Question: which of the 13 crystals that contain tin reaches a shear modulus of 9 GPa, within 2 GPa? It is answered by calculating one candidate at a time with PET-OMAD-S in UPET 0.3.1.

Earlier calculations give the following values of volume per atom for the candidates.

```
candidate           volume per atom (Å³)
Ag2PdSn (Pmmn)                     17.13
GeSn2Te4 (C2/m)                    29.74
Si3Ge2Sn (Imm2)                    22.98
Rb2HgSnTe4 (I-42m)                 35.03
ZnSnAsP (Cc)                       23.59
LiSnSb (Cmc2_1)                    24.32
Sc6InSnC2 (Fm-3m)                  18.11
CdAgIrSn (P2_1)                    18.25
TiSn3Se4S4 (Cm)                    23.71
Ge2SnPb (P3m1)                     30.11
Si4Ge3SnC2 (Cm)                    17.34
CaSnB2O6 (R-3)                     10.99
SrAlSnH (P3m1)                     21.41
```

Earlier results for crystals that contain tin show that those with a larger volume per atom mostly have a lower shear modulus. This guides the choice of the next candidate.

The search begins with GeSn2Te4, which gives 22 GPa.

Above the target: a larger volume per atom is needed, and Rb2HgSnTe4, at 35.03 Å³, gives 9 GPa.

Match found. The search is complete after two runs.